## Tuning the minimum direct gap of Pb4Bi4Te5Se5 (Pm) by biaxial strain in the (001) plane

To pin down the biaxial strain in the (001) plane at which Pb4Bi4Te5Se5 (Pm) had a minimum direct gap of 0.42 eV, within 0.01 eV, a series of LDA runs was made in PySCF. The structures used here had first been relaxed with r2SCAN+rVV10. Only a fixed set of settings was available for the simulations: 0, +0.8, +1.6 and +2.4 %.

The initial run was made at 0 % and gave 0.53 eV. An extreme setting opened the search and produced a value above the target. The next step therefore went the only way left, to +0.8 %, where the result was 0.48 eV.

A linear estimate from the last two runs put the target near +1.76 %, so the run was made at +1.6 %, the closest setting available. It gave 0.42 eV. That settled it. The result lay within the tolerance, and three runs had been enough.